This part looks for the biaxial strain in the (001) plane that gives Al5Co2NiCu2 (P4mm) a volume per atom of 12.558 Å³, within 0.004 Å³. All runs use SevenNet-l3i5 in SevenNet. We can only run the calculation at -1.5, -0.75, 0, +0.75 and +1.5 %.

The starting point is 0 %, with a result of 12.579 Å³. So far the result is too high. We know that stretching a crystal usually gives it more volume, and that points the search toward −1.5 %. The run with −1.5 % gave 12.525 Å³. The linear estimate from the last two runs is about −0.58 %. The nearest setting we can use is −0.75 %, and it gives 12.556 Å³. With that, the result is within the tolerance and the search is done.

To keep things easy to follow, all runs are collected below in the order they were done.

```
strain (%)  volume per atom (Å³)
0                         12.579
−1.5                      12.525
−0.75                     12.556
```